For AlCuAsCl (R3m), the minimum direct gap should come to 0.83 eV, within 0.01 eV, and the task is to find the biaxial strain in the (0001) plane that does this. Calculations are made with PBEsol in GPAW 26.7.0. The setup allows runs at -2.4, -1.2, 0, +1.2 and +2.4 %, with no settings in between or beyond these.

Starting at 0 %, the calculation gives 0.98 eV. That is higher than wanted. A second run at +2.4 %, to find the direction, gives 1.05 eV. That moved away from the target. Going the other way, to -1.2 %, gives 0.92 eV. Linearly, the last two runs point to about -3.7 %. The run at -2.4 %, as close as the settings allow, gives 0.83 eV. That is close enough to the target of 0.83 eV, and the search stops after four runs.